### Picking one of the crystals of space group Pmmm by its transverse speed of sound

We have 13 crystals of space group Pmmm. We want one with a transverse speed of sound of 2.4 km/s, give or take 0.1 km/s. Each candidate is calculated separately with HSE06 in the unnamed code. First, the known values. Earlier calculations give each candidate's mean nearest-neighbour distance, as listed here.

| candidate | mean nearest-neighbour distance (Å) |
|---|---|
| NiCuPdSn | 2.662 |
| VPdPt | 2.671 |
| ZrTa3C4 | 2.232 |
| InNiCuPd | 2.662 |
| VNi4Mo | 2.486 |
| Al4CoNi2Rh | 2.481 |
| Al4CoNi2Cu | 2.472 |
| Al4CoNi2Ir | 2.484 |
| Ta3MoC4 | 2.202 |
| AlNiCuIr | 2.508 |
| HfTa3C4 | 2.230 |
| NiCuPdSb | 2.649 |
| NiCuPd4Sn2 | 2.700 |

Among crystals of space group Pmmm, earlier results link the two properties. A larger mean nearest-neighbour distance mostly comes with a lower transverse speed of sound. That guides the next choice.

1. The search begins with VNi4Mo. Its transverse speed of sound is 3.2 km/s.
2. The result is too high, so the next mean nearest-neighbour distance should be larger. NiCuPdSn has 2.662 Å. It gives 2.3 km/s.

This is close enough to 2.4 km/s. So this crystal is the one we wanted.